### Screening crystals that contain zirconium by mean nearest-neighbour distance

The question is which of 10 crystals that contain zirconium has a mean nearest-neighbour distance of 2.906 Å, within 0.030 Å. The mean nearest-neighbour distance is calculated with r2SCAN+D3(BJ) in the unnamed code, one candidate at a time. The candidates are listed below together with their known mean atomic mass.

```json
[
  {"candidate": "Zr3HfO8", "structure": "Pm-3m", "mean atomic mass (u)": 48.3},
  {"candidate": "ZrHf2PtS8", "structure": "P-1", "mean atomic mass (u)": 75.0},
  {"candidate": "Zr3Se5S", "structure": "R3", "mean atomic mass (u)": 77.8},
  {"candidate": "ZrTiO4", "structure": "Pmma", "mean atomic mass (u)": 33.8},
  {"candidate": "ZrHf2Se2S4", "structure": "Cm", "mean atomic mass (u)": 81.6},
  {"candidate": "NaYZr2O6", "structure": "Amm2", "mean atomic mass (u)": 39.0},
  {"candidate": "ZrTe2", "structure": "Pa-3", "mean atomic mass (u)": 115.5},
  {"candidate": "Sr2ZrPdO6", "structure": "Fm-3m", "mean atomic mass (u)": 46.9},
  {"candidate": "ZrHfS4", "structure": "P-3m1", "mean atomic mass (u)": 66.3},
  {"candidate": "ZrGeO4", "structure": "Cmmm", "mean atomic mass (u)": 38.0}
]
```

The choice is guided by earlier results for crystals that contain zirconium, in which the mean atomic mass and the mean nearest-neighbour distance mostly rise together.

The first candidate is Sr2ZrPdO6, with a calculated mean nearest-neighbour distance of 2.147 Å.

Since the result lies below the target, the next candidate should have a higher mean atomic mass. The crystal ZrTe2, with 115.5 u, gives 2.921 Å.

The value is close enough to the target of 2.906 Å, so the search ends with this crystal.